# Density of TiCo3Ru3Mo (P4mm) as a function of pressure

This section determines, by PBEsol calculations in VASP 6.6.1, the pressure that brings the density of TiCo3Ru3Mo (P4mm) to 10.60 g/cm³ within 0.01 g/cm³. Runs can be performed at 0, 2, 4 and 6 GPa, and at no other setting.

A first calculation at 0 GPa returns 10.39 g/cm³. It is known that pressure raises the density. With the present value too low, the next run uses 4 GPa and gives 10.53 g/cm³.

From the last two runs a linear estimate gives about 6.0 GPa, so the next run is at 6 GPa, the nearest setting to it. It returns 10.60 g/cm³. The deviation from 10.60 g/cm³ is within the tolerance. The search is complete after three runs.